We look for the strain along [100] under uniaxial stress at which the density of TiO2 (Pnma) reaches 2.704 g/cm³ within 0.006 g/cm³, and answer this with PBEsol calculations in VASP 6.6.1. The available settings are -4.5, -3, -1.5 and 0 %, and no others.

Our first run uses 0 % and returns 2.678 g/cm³. The value so far is too low. Since stretching a crystal usually lowers its density, the next run moves to -1.5 %, which gives 2.708 g/cm³. The value falls within the tolerance, and the search concludes here.